HfTaN2 (P-6m2): setting the Fermi velocity by pressure

At what pressure does the Fermi velocity of HfTaN2 (P-6m2) reach 5.03 ×10⁵ m/s, within 0.01 ×10⁵ m/s? Calculations with PW91 in FLEUR answer this. Structure relaxation was done separately, with PBEsol. For this search, the available settings are 0, 2, 4, 6 and 8 GPa. Values in between cannot be calculated.

At 2 GPa, the first run gives 4.95 ×10⁵ m/s.

This falls short of the target. A single point cannot show the way. At 6 GPa, the second run gives 5.00 ×10⁵ m/s.

Next comes a linear estimate. The last two runs point to about 8.4 GPa. At 8 GPa, the closest setting, the result is 5.03 ×10⁵ m/s.

It meets the tolerance. In total the search took three runs.